We look for a crystal among 17 crystals that contain oxygen with a transverse speed of sound of 3.9 km/s. A result within 0.1 km/s counts. Each candidate is calculated on its own with PBE in the unnamed code. The following table lists the mean atomic mass of the candidates, which is already known.

```
candidate,structure,mean atomic mass (u)
Ti2Pb2SO5,Amm2,62.2
ScAlSi2O7,C2,21.8
ZnGeO3,C2/m,37.2
Sc2Si2O7,C2/m,23.5
SrCaSn2O6,Pmm2,46.1
MgCo2O4,Pmmn,29.5
WO3,P4/nmm,58.0
YTiAl2O6,Imm2,28.7
KSn2BiO6,C2/m,58.1
NaNbO3,R3c,32.8
ZnHgO2,P3m1,74.5
TaNbAg2O6,P4/m,58.6
Sr4Hf3O10,I4/mmm,61.5
BeAl2O4,P2_1/m,18.1
CaLaFe2O6,Fm-3m,38.7
HfO2,rutile,70.2
MnCoO3,R-3,32.4
```

I used a trend from earlier results for crystals that contain oxygen. In these, a higher mean atomic mass mostly comes with a lower transverse speed of sound. First we calculate ZnGeO3. It gives 3.0 km/s. Since the result is too low, we look for a lower mean atomic mass. BeAl2O4 has 18.1 u. Its result is 4.8 km/s. We draw a straight line through the last two results. It meets the target at a mean atomic mass of about 27.7 u. The nearest remaining crystal is YTiAl2O6 (28.7 u). Its result is 3.9 km/s. This result is within the tolerance, so the search is over. This is the crystal we wanted.